Going through crystals of space group R3 to hit a chosen minimum direct gap

The question is which of 8 crystals of space group R3 reaches a minimum direct gap of 2.865 eV, give or take 0.020 eV. Each candidate gets its own rev-vdW-DF2 calculation in VASP. All structures had already been relaxed with PBEsol before these calculations. We already have the mean atomic mass for every candidate, listed below.

\begin{tabular}{lr}
\hline
candidate & mean atomic mass (u) \\
\hline
VBe2BO6 & 18 \\
Na2TiMoO6 & 29 \\
VZn2BO6 & 29 \\
HfTiCd2O6 & 55 \\
ScGa2InO6 & 40 \\
VCd2BO6 & 38 \\
Ca2VBO6 & 24 \\
Mg2VBO6 & 21 \\
\hline
\end{tabular}

Here's a helpful pattern: among crystals of space group R3, the mean atomic mass and the minimum direct gap tend to move in opposite directions. A higher mean atomic mass mostly means a smaller minimum direct gap.

We start with VZn2BO6, and its minimum direct gap comes out at 2.628 eV. Too low. Next is Mg2VBO6, whose mean atomic mass is lower at 21 u, and it gives 3.020 eV. A straight line through the last two results puts the target at a mean atomic mass of about 24 u. The closest remaining candidate is Ca2VBO6, at 24 u, and it gives 2.861 eV. This one meets the target of 2.865 eV within the tolerance, which makes it the crystal we were after.